## Finding a crystal with a required electron affinity among films with (11-20) faces

This section shows how to search a set of 10 films with (11-20) faces for an electron affinity of 1.726 eV, within 0.100 eV. The electron affinity of each candidate is calculated in turn with PBEsol in VASP. The table below lists the band gap of each candidate, as known from earlier calculations.

```
candidate        crystal structure                    film  band gap (eV)
HgS(11-20)                wurtzite                   8.3 Å           0.94
LiInS2(11-20)                    –   8 Å, S at the surface           2.48
YH2Cl(11-20)                P6/mmm                  15.2 Å           0.72
Li2HCl(11-20)                 R-3m                   5.0 Å           3.27
AlGaAsN(11-20)                 R3m                   3.6 Å           2.12
In2SbP(11-20)                    –  9 Å, Sb at the surface           0.93
PbSbAsO6(11-20)               P312                   7.7 Å           2.50
Hg2TeS(11-20)                 P3m1                   6.6 Å           1.13
Sc2O3(11-20)                 P-3m1                  10.1 Å           3.09
BN(11-20)                 wurtzite                  12.7 Å           3.94
```

Within films with (11-20) faces, earlier results show that the electron affinity is mostly smaller when the band gap is larger. This observation guides the choice that follows.

To begin with, we calculate In2SbP(11-20) and find an electron affinity of 3.928 eV.

The result exceeds the target. Following the rule of thumb, we move to a larger band gap and calculate Li2HCl(11-20), whose band gap is 3.27 eV. The result is 1.749 eV.

With this result we have found the crystal we were looking for, and no further candidates need to be examined.